We seek the biaxial strain in the (001) plane at which CsGaS2 (C2/c) has an in-plane stress of 0.455 GPa, within 0.050 GPa. The answer comes from PBE calculations in GPAW. The available settings are -2.4, -1.2, +1.2 and +2.4 %. No others can be used.

The search begins at −1.2 %, with a result of −0.280 GPa. The value so far is too low. It is known that more stretching needs more tensile stress. The next run therefore used +2.4 % and gave 0.431 GPa. This is within the tolerance, and the search ends.